# Finding the biaxial strain in the (001) plane at which SiO2 (P4_12_12) reaches a chosen volume per atom

Calculations with CHGNet 0.3.0 in the chgnet package are used to find out which biaxial strain in the (001) plane brings the volume per atom of SiO2 (P4_12_12) to 16.82 Å³, to within 0.07 Å³. Calculations can only be carried out at the following settings: 0, +1.2, +2.4 and +3.6 %.

Starting at 0 %, the calculated value is 15.54 Å³.

The current result is too low. From physics it is known that stretching a crystal usually gives it more volume. Following this, the next run used +2.4 % and gave 16.39 Å³.

Following a straight line through the last two points, the target should be reached at about +3.6 %. At +3.6 %, the closest setting available, the result is 16.85 Å³.

This result is close enough to the target of 16.82 Å³, and the search stops after three runs.